One at a time, 9 crystals of space group P3m1 that contain phosphorus are calculated with PBEsol+D3(BJ) in GPAW until one reaches a minimum direct gap of 1.096 eV, within 0.050 eV. The geometries used here were relaxed with r2SCAN in an earlier step.

The mean atomic mass is already known for every candidate:

| candidate | mean atomic mass (u) |
|---|---|
| Al8Sb3As3P2 | 54.2 |
| Ga6As5P | 68.7 |
| Al6SbAs4P | 51.2 |
| Al2In6AsP7 | 64.7 |
| Al2GaAs2P | 50.8 |
| Al2Ga6AsP7 | 47.8 |
| AlIn2P3 | 58.3 |
| Al2InP3 | 43.6 |
| Al6As5P | 47.3 |

Earlier results for crystals of space group P3m1 that contain phosphorus show that a higher mean atomic mass mostly goes with a smaller minimum direct gap. This guides the choice.

For Al6As5P, the first candidate, the minimum direct gap comes out as 1.702 eV. Since the result lies above the target, AlIn2P3 comes next, with a higher mean atomic mass of 58.3 u. Its value is 1.105 eV. The search ends here. This crystal meets the target of 1.096 eV.